### Setting the mean nearest-neighbour distance of ZnPt (P4/mmm) by adjusting the pressure

Question: at which pressure does the mean nearest-neighbour distance of ZnPt (P4/mmm) reach 2.665 Å, within 0.003 Å? Calculations with PBE in VASP answer it. The only available settings are 0, 3, 6, 9 and 12 GPa.

Starting at 0 GPa gives 2.695 Å. The current result is too high. This points to 3 GPa, because pressure usually brings the atoms closer together, and the run at 3 GPa gives 2.679 Å.

A straight line through the last two runs reaches the target at about 5.6 GPa. The nearest available setting, 6 GPa, gives 2.665 Å. This is within tolerance of the target, so the search ends.